**Search for a chosen band gap among crystals of two elements**

The search looks among 14 crystals of two elements for one with a band gap of 3.30 eV, within 0.10 eV. Each candidate is calculated in turn with PBEsol in PySCF. The calculations used structures relaxed beforehand with LDA.

The mean atomic mass of each candidate is already known. It is listed below.

| candidate | structure | mean atomic mass (u) |
|---|---|---|
| Si3N4 | Fd-3m | 20.04 |
| TmZn | CsCl type | 117.16 |
| Mo3Ge | Pm-3n | 90.12 |
| ZnS | zinc blende | 48.72 |
| BaI2 | Pnma | 130.38 |
| CdSe | wurtzite | 95.69 |
| AlN | wurtzite | 20.49 |
| SrS | rock salt | 59.84 |
| Ge3N4 | Fd-3m | 39.13 |
| CdTe | wurtzite | 120.00 |
| W2Mo | Cmme | 154.54 |
| K3P | P6_3/mmc | 37.07 |
| Ag3Sb | Pmm2 | 111.34 |
| EuGe2 | P6/mmm | 99.07 |

Earlier results for crystals of two elements show that those with a higher mean atomic mass mostly have a smaller band gap. This trend guided the choice of candidates.

The search begins with CdSe, which gives 0.58 eV. This lies below the target. A lower mean atomic mass is needed. Si3N4 has 20.04 u and gives 3.29 eV. This is the crystal that was looked for. No further crystals were checked.